The aim is to find the strain along [010] under uniaxial stress at which Ni3PtSi3Ge (Pm) has a volume per atom of 13.39 Å³, to within 0.01 Å³. Calculations were performed with MACE-MPA-0 using MACE. Calculations are available only at the following settings: -1.2, 0, +1.2 and +2.4 %.

A first calculation at +1.2 % gives 13.35 Å³.

As stretching a crystal usually gives it more volume, and the value obtained so far was too low, the search continued with +2.4 %. The result was 13.39 Å³.

As the result falls within the tolerance, the search is complete.